Which of 12 crystals with the rock-salt structure has a lattice parameter a of 5.2550 Å, within 0.0600 Å, is examined here with WC in Quantum ESPRESSO 7.5, the lattice parameter a being calculated for one candidate at a time.

Each candidate's mean atomic mass, already known, is given in the table below.

```
candidate  mean atomic mass (u)
BeTe                         68
GeSe                         76
VN                           32
SnSb                        120
SnP                          75
LaN                          76
SnAs                         97
BAs                          43
GaSb                         96
VSe                          65
VC                           31
AgBr                         94
```

For crystals with the rock-salt structure, it is known from earlier results that the lattice parameter a is mostly larger where the mean atomic mass is higher. This relation served as a guide in the search. A value of 4.5901 Å is found for the first candidate, BAs. This result is too low, so a crystal with a higher mean atomic mass is taken next: BeTe, with a mean atomic mass of 68 u. It gives 5.3234 Å. A straight-line estimate through the latest two results gives a mean atomic mass of about 66 u. Of the candidates not yet calculated, VSe lies nearest, at 65 u, and yields 5.2175 Å. The target of 5.2550 Å is reached within the tolerance, and the search was completed after three runs with this crystal.